We look for the biaxial strain in the (0001) plane that brings the mean nearest-neighbour distance of In3As2P (P3m1) to 2.6234 Å, allowing a deviation of 0.0020 Å. Each run uses PBE in GPAW 26.7.0. Runs are possible at -1.5, 0, +1.5 and +3 % and at no other setting.

A first run is made at +3 %, and it gives 2.6445 Å. The value so far is too high. Since stretching a crystal usually moves its atoms apart, the next setting to try is +1.5 %, which gives 2.6381 Å.

A straight line through the last two runs reaches the target at about -1.9 %. The nearest available setting is -1.5 %, which gives 2.6067 Å. The linear estimate from the last two runs is about +0.1 %. The closest setting we can use is 0 %, and there the result is 2.6232 Å. No more runs are needed, since this result is within the tolerance of the target.